Control of the mean nearest-neighbour distance of ScN (rock salt) through the share of Sc replaced by Ti

At what share of Sc replaced by Ti does the mean nearest-neighbour distance of ScN (rock salt) come to 2.16 Å, within 0.01 Å? Calculations with PBE in VASP provide the answer. I could run the calculations only at the following settings: 0, 25, 50, 75 and 100 %.

I began at 50 %, which gave 2.18 Å.

Too high a value and no indication of direction led to a second run, at 25 %, which yielded 2.22 Å.

Moving in that direction increased the distance from the target, so the next setting was 100 %, on the other side. It gave 2.12 Å.

A straight line through the last two runs reaches the target at about 70 %. The nearest available setting is 75 %, and it gave 2.16 Å.

This is within the tolerance, so the search ended there after four runs.